The goal is to find, among 11 crystals of three elements, a crystal with a band gap of 3.66 eV. A deviation of 0.10 eV is accepted. The band gap of each candidate is computed separately with HSE06 in VASP. Structural relaxation was done separately, using PBEsol. Below, the candidates are listed with their known mean atomic mass.

| candidate | mean atomic mass (u) |
|---|---|
| SrMnBi2 (P4/nmm) | 140 |
| Ga5InAs6 (P3m1) | 76 |
| NaSnN (P6_3mc) | 52 |
| ZrHfS4 (P-4m2) | 66 |
| AlCuCl4 (P-42c) | 39 |
| Pb3Te2Se (P-3m1) | 159 |
| Li4SeS (P4/mmm) | 23 |
| SrCaO2 (P4/mmm) | 40 |
| HgAl2Se4 (I-4) | 81 |
| GePbC2 (P3m1) | 76 |
| Zr3Si3N8 (R3) | 34 |

For crystals of three elements, earlier results link the mean atomic mass and the band gap. Where the mean atomic mass is higher, the band gap is mostly smaller. This guides the selection. The calculation for ZrHfS4 comes first. It yields 1.59 eV. Too low, so we move to a lower mean atomic mass. The candidate is Li4SeS, at 23 u. The calculation yields 3.87 eV. A straight line through the last two results puts the target at a mean atomic mass of about 27 u. Of the crystals left, Zr3Si3N8 comes nearest with 34 u, and it gives 3.69 eV. This crystal meets the requirement. The search ends after three runs.